This section searches 10 crystals with the wurtzite structure for one whose elastic constant C33 is 53.02 GPa, within 10.00 GPa. Each candidate is calculated separately with MACE-MPA-0 in MACE.

The candidates and their volumes per atom, taken from earlier calculations, are as follows.

```
candidate  volume per atom (Å³)
ZnS                      20.273
GaP                      20.991
BAs                      14.059
GaSb                     29.719
AcN                      25.057
GaAs                     23.703
HgSe                     31.079
CuCl                     20.062
SiSn                     27.373
GaN                      11.675
```

The choice was guided by a trend found in earlier results for crystals with the wurtzite structure: where the volume per atom is larger, the elastic constant C33 is mostly lower. For the first candidate, ZnS, the elastic constant C33 comes out as 129.87 GPa. The value exceeds the target. The next candidate therefore has a larger volume per atom: AcN, at 25.057 Å³, which gives 48.78 GPa. Its value lies within the tolerance, and it is thus the crystal sought.